For GaGe2SbTe5 (P3m1), we look for the biaxial strain in the (0001) plane that gives a mean nearest-neighbour distance of 2.9359 Å (within 0.0010 Å). Calculations with rev-vdW-DF2 in VASP will tell us. Runs are possible at -0.5, 0, +0.5 and +1 %, and at no other setting.

The first run is at +0.5 %. It gives 2.9334 Å. So far the value is too low. Since stretching a crystal usually moves its atoms apart, the search moves to +1 %. That run gives 2.9383 Å. None of the settings gives a result within the tolerance. The target of 2.9359 Å is bracketed by the neighbours +0.5 % and +1 %. Of these, +1 % comes closest, with 2.9383 Å. If we join the two results by a straight line, the target sits at about +0.76 %.